**Search for the shear strain between [100] and [001] that gives BaTiO3 (P4mm) a target minimum direct gap**

The question is at which shear strain between [100] and [001] the minimum direct gap of BaTiO3 (P4mm) reaches 4.06 eV, within 0.01 eV. Calculations with HSE06 in VASP 6.6.1 answer it. Calculations can be performed at 0, +1.8, +3.6 and +5.4 % and at no other setting.

At +5.4 %, the first run gives 4.09 eV. The first run used a setting at one end of the range. Its result was too high. Only settings on one side now remain. The next run uses +1.8 %. It gives 4.06 eV. This matches the target of 4.06 eV closely enough. The search ends.